Among 11 crystals that contain aluminium, one is sought whose band gap lies within 0.20 eV of 5.77 eV. Candidates are calculated one after the other, using HSE06@PBE in GPAW 26.7.0. The geometries used here come from an earlier relaxation with PBE. Known values of mean atomic mass for the candidates:

```
candidate	structure	mean atomic mass (u)
AlB3N4	P-43m	14.4
Al3Ga2InN6	P1	34.9
AlTlSiO4	P6_3	46.2
Al5GaAs6	P31m	54.5
AlTlH4	I-4m2	39.2
Al2SbAs	P-4m2	62.7
NbAlO4	Imm2	30.6
AlPO4	P3_221	20.3
Al2AsP	P2_1/m	40.0
InAlN2	I4_1/amd	42.5
Li2AlGaO4	C2/m	21.8
```

Earlier results for crystals that contain aluminium show that a higher mean atomic mass mostly goes with a smaller band gap. This guides the choice of candidates.

The first run is for Al2SbAs. Its band gap is 1.29 eV. The value falls short. Moving to a lower mean atomic mass, the next candidate is NbAlO4 (30.6 u). It gives 5.71 eV. The search ends with this crystal, after two runs. Its result is within the tolerance.